Among 16 crystals that contain antimony, which one has a volume per atom of 19.8 Å³, within 0.7 Å³? To answer this, we calculate the volume per atom with PBEsol in SIESTA, one candidate after another.

The table gives the mean atomic mass of each candidate. These values are known in advance.

| candidate | mean atomic mass (u) |
|---|---|
| CdSnSbBr (Pmmn) | 108 |
| LiSbS3 (R3c) | 45 |
| Ga5Sb4As (I-4m2) | 91 |
| AlSb (P4/mmm) | 74 |
| La2Sb (I4/mmm) | 133 |
| SrMg2Sb2 (P-3m1) | 76 |
| K2BiSbO6 (R3) | 50 |
| AlIn4Sb3N2 (R3m) | 88 |
| Al2In4B2Sb7As (Amm2) | 91 |
| AlGaSbAs (R3m) | 73 |
| Li2CuSb (Heusler) | 50 |
| Ni3Sn2BiSb (Cm) | 106 |
| Cu3SbP (P-6m2) | 69 |
| K2CuSbI6 (Fm-3m) | 102 |
| Ga6BiSbAs4 (Pmn2_1) | 87 |
| Sr5Sb3O12 (P-1) | 50 |

Earlier results for crystals that contain antimony show a pattern. Those with a higher mean atomic mass mostly have a larger volume per atom. This guides the choice of candidates.

1. The search starts with CdSnSbBr, which gives 27.6 Å³.
2. This is too high. The next candidate should have a lower mean atomic mass. We take SrMg2Sb2, with a mean atomic mass of 76 u. It gives 29.9 Å³.
3. Against expectation, SrMg2Sb2 moved away from the target. The mean atomic mass is a useful guide, but not a complete one. We proceed. To bring the result down, the search picks a crystal with a lower mean atomic mass: LiSbS3 (45 u). It gives 20.2 Å³.

This crystal meets the requirement, and the search ends.